The question is which pressure brings the mean nearest-neighbour distance of AlBiO3 (R3m) to 1.933 Å, within 0.001 Å. Runs with PBEsol in GPAW are used to find it. The available runs cover the settings 0, 2.5, 5 and 7.5 GPa. No other setting can be run.

A first calculation is made at 0 GPa. It yields 1.946 Å. The last result was too high. The correction follows from the fact that pressure usually brings the atoms closer together. The next run was made at 5 GPa. This gave 1.937 Å. A linear estimate from the last two results points to about 7.2 GPa. The run at 7.5 GPa, the closest available setting, gives 1.933 Å. The result meets the target of 1.933 Å within the tolerance. No further run is needed, and the search ends after three runs.